Selecting from crystals that contain niobium by band gap

The aim is to find, among 13 crystals that contain niobium, a crystal whose band gap is 0.772 eV to within 0.100 eV. Candidates are calculated one after another using PBEsol in CP2K. The geometries were not optimised in these runs but taken from relaxations performed with PBE. Known values of mean atomic mass for the candidates are listed in the following table.

```json
[
  {"candidate": "TaNbO5 (Imma)", "mean atomic mass (u)": 50.6},
  {"candidate": "ZrNbSiB (R3m)", "mean atomic mass (u)": 55.8},
  {"candidate": "SrNb2PbO6 (P4/mmm)", "mean atomic mass (u)": 57.7},
  {"candidate": "NbCo3 (P6_3/mmc)", "mean atomic mass (u)": 67.4},
  {"candidate": "Nb2C (Fd-3m)", "mean atomic mass (u)": 65.9},
  {"candidate": "ScNbO4 (P2_1)", "mean atomic mass (u)": 33.6},
  {"candidate": "SrNbCrPbO6 (F-43m)", "mean atomic mass (u)": 53.6},
  {"candidate": "K3NbO8 (I-42m)", "mean atomic mass (u)": 28.2},
  {"candidate": "NbSbO4 (Pnna)", "mean atomic mass (u)": 46.4},
  {"candidate": "Nb4MoCN4 (R3m)", "mean atomic mass (u)": 53.6},
  {"candidate": "Ba2NbInO6 (P4/mmm)", "mean atomic mass (u)": 57.8},
  {"candidate": "NaLiTaNbO6 (R3)", "mean atomic mass (u)": 40.0},
  {"candidate": "MgNb2S6 (P4_2/mnm)", "mean atomic mass (u)": 44.7}
]
```

In earlier results for crystals that contain niobium, the mean atomic mass and the band gap mostly move in opposite directions, so that a higher mean atomic mass tends to accompany a smaller band gap. This informs the choice of candidate.

The first candidate is TaNbO5, with a band gap of 1.800 eV.

The last value being too high, Ba2NbInO6 follows, with a higher mean atomic mass of 57.8 u. It returns 0.219 eV.

A linear estimate places the target at a mean atomic mass of about 55.3 u. The closest remaining choice, ZrNbSiB with 55.8 u, returns 0.000 eV.

The result for ZrNbSiB moved away from the target, contrary to the rule of thumb, so mean atomic mass is not all that matters. The search continues. Being too low, the last result points to a lower mean atomic mass. SrNbCrPbO6, with 53.6 u, is calculated next and gives 0.831 eV.

With this result inside the tolerance, the crystal is identified and the search stops.